We want to find the strain along [001] under uniaxial stress at which Nb3Ga (Pm-3n) has a volume per atom of 17.26 Å³, to within 0.02 Å³. The calculations use PBE in GPAW. Keep in mind that the runs are limited to -3, -1.5, 0, +1.5 and +3 %.

A first run at 0 % comes out at 17.33 Å³. We are too high at the moment. Recall that stretching a crystal usually gives it more volume. Following that, we try −3 % next, which gives 17.14 Å³. A straight line through the last two runs reaches the target at about −1.1 %. The nearest available setting is −1.5 %, and it gives 17.25 Å³. This lands close enough to 17.26 Å³, and we stop.